## Using the thickness of a film with (100) faces to bring the surface energy of TiNiSi2 (Pmn2_1) to a chosen value

The question was at which thickness of a film with (100) faces the surface energy of TiNiSi2 (Pmn2_1) would reach 1.681 J/m², within 0.005 J/m², and we answered it with PBEsol calculations in Quantum ESPRESSO. Only the settings 3.8, 5.7, 7.6 and 9.5 Å are admissible for the calculations.

At 7.6 Å, the starting point, the calculation gave 1.628 J/m². The value was below the target, but a single point did not show the direction, so we tried 9.5 Å next and got 1.603 J/m². That step went the wrong way, so we crossed to the other side and ran at 3.8 Å. It gave 1.706 J/m². The target lay between the results at 3.8 Å and 7.6 Å, so the next run was at 5.7 Å, between the two. It gave 1.683 J/m². That landed within the tolerance, which ended the search.

For reference, this is every run we made, listed in the order we made them.

| thickness (Å) | surface energy (J/m²) |
|---|---|
| 7.6 | 1.628 |
| 9.5 | 1.603 |
| 3.8 | 1.706 |
| 5.7 | 1.683 |